For GaSb (I-4m2), the share of Ga replaced by Sn is sought at which the lattice parameter a equals 5.6057 Å within 0.0070 Å. The search uses PET-OMat-S as implemented in UPET 0.3.1. It should be borne in mind that the workflow permits runs at 0, 6.25, 12.5 and 25 % alone.

At 12.5 %, the starting point, the result is 5.6718 Å. Too high so far. A second run, needed to establish the direction, is made at 25 % and returns 5.7435 Å. A straight line through the last two runs reaches the target at about 1.0 %. The nearest available setting is 0 %, which gives 5.6037 Å. The result is within tolerance, which concludes the search.

For reference, the runs are summarised below in the sequence in which they were made.

| share replaced (%) | a (Å) |
|---|---|
| 12.5 | 5.6718 |
| 25 | 5.7435 |
| 0 | 5.6037 |